Among 8 crystals that contain gallium, one with a volume per atom of 18.28 Å³ is wanted. Results within 0.60 Å³ count as a match. The volume per atom comes from SevenNet-0 calculations in SevenNet 0.13.0, done for one candidate after another.

The mean atomic mass is already known for every candidate. It is listed in the table below.

| candidate | structure | mean atomic mass (u) |
|---|---|---|
| MgGa2O4 | spinel | 32.5 |
| AlGaInN3 | Cm | 42.3 |
| LiMg14Ga | Amm2 | 26.1 |
| Ga2TeSeS | Cc | 75.6 |
| Zn2AlGa3O8 | R-3m | 35.4 |
| NbGa10Mo | R-3 | 73.8 |
| MgZnGaAgS4 | I-4 | 49.4 |
| Al2Ga5Sb4P3 | R3m | 70.2 |

We use a trend to guide the search. For crystals that contain gallium, earlier results link a higher mean atomic mass to a larger volume per atom in most cases. I started with Al2Ga5Sb4P3. The calculation gives 25.70 Å³. The last result is above the target. So I looked for a lower mean atomic mass. MgZnGaAgS4 has a mean atomic mass of 49.4 u and gives 21.90 Å³. I drew a straight line through the last two results. It meets the target at a mean atomic mass of roughly 29.6 u. MgGa2O4 is nearest to this, with 32.5 u, and gives 10.81 Å³. The last two results define a straight line. On this line, the target lies at a mean atomic mass of about 43.9 u. The next candidate is AlGaInN3, with 42.3 u. It gives 12.68 Å³. After four runs, no matching crystal was found. The search rule and the earlier results set the expected mean atomic mass between 42.3 u and 49.4 u. However, no untried candidate has a mean atomic mass in this interval. The nearest result belongs to MgZnGaAgS4, with a value of 21.90 Å³.